Calculations with PBE+rVV10L, carried out in VASP, are used to find the biaxial strain in the (0001) plane at which NaInSe2 (R-3m) has a volume per atom of 25.107 Å³, to within 0.050 Å³. At settings other than 0, +1.2, +2.4 and +3.6 %, no runs could be done.

At 0 %, the first calculation yields 24.379 Å³. It is known that stretching a crystal usually gives it more volume. With the current value too low, the search therefore moves to +1.2 %, where the result is 24.750 Å³.

A straight line through the last two runs reaches the target at about +2.4 %. The nearest available setting is +2.4 %, which gives 25.111 Å³. This result is close enough to the target of 25.107 Å³, so the search stops here, after three runs in total.

The runs described above are listed below in the order in which they were carried out.

| strain (%) | volume per atom (Å³) |
|---|---|
| 0 | 24.379 |
| 1.2 | 24.750 |
| 2.4 | 25.111 |